The question here is at which strain along [001] under uniaxial stress the volume per atom of GaIn3Sb3P (Pmm2) reaches 31.03 Å³, within 0.02 Å³. We answer it with PET-MAD-S 1.6 calculations in UPET. The available settings are limited to 0, +1.2, +2.4 and +3.6 %.

Starting at 0 %, the result is 30.91 Å³.

Our current value is too low, and stretching a crystal usually gives it more volume. The search therefore moves to +1.2 %, which gives 31.03 Å³.

The result is close enough to the target, so we are done after two runs.